We search for the biaxial strain in its plane at which the mean nearest-neighbour distance of GaSbTeSe2 (single layer) reaches 2.745 Å within 0.001 Å, computing each run with PBEsol in VASP. Runs are possible only at -0.5, 0, +0.5 and +1 %, and the search therefore stays within this set.

The first run, at 0 %, gives 2.750 Å.
So far the value is too high. We know that stretching a crystal usually moves its atoms apart. The next run therefore uses −0.5 % and returns 2.745 Å.
With this result inside the tolerance around the target of 2.745 Å, the search concludes after two runs.